Searching crystals that contain antimony for a chosen transverse speed of sound

Here we look for a crystal with a transverse speed of sound of 2.36 km/s, within 0.06 km/s, among 13 crystals that contain antimony. One candidate at a time is calculated with PBEsol using VASP. Earlier calculations give the mean nearest-neighbour distance of each candidate, listed in the table below.

```
candidate      structure  mean nearest-neighbour distance (Å)
BaSr2CaSb2O         I4mm                               2.7983
BaTaSbO6           F-43m                               2.0743
Al4SbAs2P             Cm                               2.4391
Al2GaIn3Sb6         P31m                               2.7014
AlGaSbAs              Cm                               2.5089
CoSbS              P2_13                               2.3545
AlInSbP            P-4m2                               2.5412
La4Sb3P            Pm-3m                               3.1723
Al3InSb3As           R3m                               2.5903
Al2SbAs           Pmn2_1                               2.5100
AlGaIn2SbAs3        Pmm2                               2.5426
SbNO          I2_12_12_1                               1.9536
AlGa2InSb4         P-42m                               2.6809
```

Here a trend helps: among crystals that contain antimony, a larger mean nearest-neighbour distance mostly goes with a lower transverse speed of sound, according to earlier results. This guides which candidate to try next.

First on the list is Al2SbAs, which gives a transverse speed of sound of 2.88 km/s. The value lies above the target. A crystal with a larger mean nearest-neighbour distance is therefore next: Al2GaIn3Sb6, whose mean nearest-neighbour distance is 2.7014 Å. It gives 2.13 km/s. From the last two results, a linear estimate points to a mean nearest-neighbour distance of roughly 2.6427 Å. We try AlGa2InSb4, whose mean nearest-neighbour distance of 2.6809 Å is nearest, and obtain 2.21 km/s. This is too low, so a crystal with a smaller mean nearest-neighbour distance is taken next: AlGaIn2SbAs3, with 2.5426 Å. It gives 2.40 km/s. Here we have found the crystal we wanted, after four runs.